### Screening oxygen-doped crystals for a crystal with a given maximum gap near the Fermi level

We search among 15 oxygen-doped crystals for a crystal with a maximum gap near the Fermi level of 1.575 eV, within 0.100 eV. We calculate the maximum gap near the Fermi level for one candidate at a time with r2SCAN in the unnamed plane-wave code.

We list the change in volume per atom of all candidates, taken from earlier calculations, in the table below.

| candidate | crystal structure | defect | change in volume (%) |
|---|---|---|---|
| Cu4SnP10 | R3m | O-doped, cell of 30 atoms | −2.013 |
| Al5GaN6 | P3m1 | O-doped, cell of 48 atoms | 0.825 |
| Ge3N4 | I-43d | O-doped, cell of 28 atoms | 1.857 |
| C | diamond | O-doped, cell of 54 atoms | 1.332 |
| Al4GaInN6 | Cm | O-doped, cell of 48 atoms | 0.786 |
| CdSiN2 | Pna2_1 | O-doped, cell of 32 atoms | 1.050 |
| LiGe2N3 | Cmc2_1 | O-doped, cell of 36 atoms | 1.266 |
| AlGaInAsP2 | Cm | O-doped, cell of 36 atoms | −1.550 |
| Sc2AlN3 | P4/mmm | O-doped, cell of 48 atoms | −0.071 |
| Al3B2AsP4 | R3m | O-doped, cell of 40 atoms | 0.690 |
| GaCuSe2 | I-42d | O-doped, cell of 40 atoms | −1.822 |
| Sc5InN6 | P2/m | O-doped, cell of 24 atoms | −0.313 |
| In7As4P3 | R3 | O-doped, cell of 28 atoms | −2.445 |
| Al2InN3 | Cm | O-doped, cell of 36 atoms | 0.311 |
| ZnAl6SiN8 | Pm | O-doped, cell of 32 atoms | 1.071 |

We select candidates using earlier results for oxygen-doped crystals, in which a larger change in volume per atom mostly accompanies a larger maximum gap near the Fermi level.

We start with O-doped Sc2AlN3 and obtain a maximum gap near the Fermi level of 0.666 eV. This is too low, so we turn to a crystal with a larger change in volume per atom: O-doped CdSiN2, with a change in volume per atom of 1.050 %, gives 1.640 eV. With this result inside the tolerance, the search identifies this crystal and concludes after two runs.